This search looked for a crystal among 10 crystals of space group P-3m1 whose density was 5.5 g/cm³ to within 0.1 g/cm³. Each candidate was calculated separately with PBEsol in the unnamed code. For each candidate, the mean atomic mass was known beforehand:

| candidate | mean atomic mass (u) |
|---|---|
| Ni5Pd | 67 |
| Ag2AuI3 | 132 |
| Co2PtSi6 | 53 |
| Ba2CaHf3O9 | 66 |
| Ag2AuBr3 | 109 |
| LaYMn2O6 | 43 |
| Ag2AuCl3 | 87 |
| BaCd2P2 | 85 |
| Nb4Al2CN | 56 |
| Mg2TiO4 | 23 |

For crystals of space group P-3m1, earlier results indicated that density mostly rose with mean atomic mass, with a higher mean atomic mass giving a higher density. Candidates were chosen accordingly.

1. The first calculation, for Nb4Al2CN, gave 6.7 g/cm³.
2. Since the last result exceeded the target, LaYMn2O6 was tried next, as its mean atomic mass of 43 u was lower. It gave 5.5 g/cm³.

The tolerance was met with this crystal, and the search ended.